Adjusting thickness of a film with (11-20) faces to set the surface energy of GaP (wurtzite)

This search determines the thickness of a film with (11-20) faces that brings the surface energy of GaP (wurtzite) to 0.786 J/m², within 0.001 J/m². Calculations use PBEsol and are performed in VASP. Runs are available only at the following settings: 3.8, 7.7, 11.5 and 15.3 Å.

First run: setting 11.5 Å, result 0.783 J/m².

Since the value falls short of the target and a single point gives no slope, a run at 3.8 Å follows. Result: 0.663 J/m².

Direction wrong. Next run on the opposite side, at 15.3 Å: 0.786 J/m².

This is within the tolerance, and the search ends.